Sought here is the share of Sn replaced by Si at which SnC (zinc blende) attains a maximum zone-centre vibration frequency of 698.1 cm⁻¹, within 10.0 cm⁻¹, as calculated with r2SCAN in VASP. Runs are restricted to 0, 25, 50, 75 and 100 %, and no intermediate settings can be computed.

Starting at 100 %, the calculation yields 833.1 cm⁻¹. A value that is too high, from a first run at an extreme setting, leaves settings on one side only. Next in line was 50 %, which gave 729.9 cm⁻¹. From a linear estimate through the last two runs, the target lies at about 35 %. The closest setting, 25 %, gives 698.5 cm⁻¹. The target of 698.1 cm⁻¹ is met within the tolerance, and no further runs are needed.